This search goes through 10 crystals that contain copper, calculating the degree of spin polarisation near the Fermi level of each in turn with optB88-vdW in VASP, until one reaches 70 % within 2 %. Before the calculations, each structure was relaxed with PBEsol.

For guidance, the known mean atomic mass of each candidate appears in the following table.

| candidate | structure | mean atomic mass (u) |
|---|---|---|
| CoNiCuPt | Pmmm | 94.1 |
| CoNi2Cu | P2/m | 60.0 |
| Ce2CuO4 | I4/mmm | 58.3 |
| CoCu | WC type | 61.2 |
| CoNi6Cu | P4/mmm | 59.3 |
| AlCo2Cu2 | Imm2 | 54.4 |
| Cu2PtRh | P3m1 | 106.3 |
| CoCuAg2 | P2/m | 84.6 |
| CoCu3 | P-6m2 | 62.4 |
| LaNi4Cu | P-6m2 | 72.9 |

Among crystals that contain copper, earlier results show that a higher mean atomic mass mostly goes with a lower degree of spin polarisation near the Fermi level, and the choice follows this. Starting with CoCu3 gives 46 %. Since the result falls short of the target, Ce2CuO4 follows, with a lower mean atomic mass of 58.3 u, and yields 86 %. Linear estimate: a mean atomic mass near 59.9 u. The closest remaining candidate is CoNi2Cu at 60.0 u, which yields 71 %. This is the crystal that was looked for. It meets 70 %, and the search needed three runs.